Which pressure gives Re3O4 (R-3m) the wanted lattice parameter a

The target was a lattice parameter a of 5.135 Å for Re3O4 (R-3m), within 0.003 Å, reached by varying the pressure. The calculations used PBEsol in VASP. Runs were possible only at 0, 3, 6 and 9 GPa.

At 0 GPa, the first run gave 5.171 Å. The value so far was too high. Since pressure usually shortens the lattice parameters, the next run used 3 GPa, which gave 5.152 Å. A linear estimate from the last two runs put the target near 5.7 GPa. The run at 6 GPa, the closest setting available, gave 5.134 Å. As this lay within the tolerance, the search stopped here, having used three runs.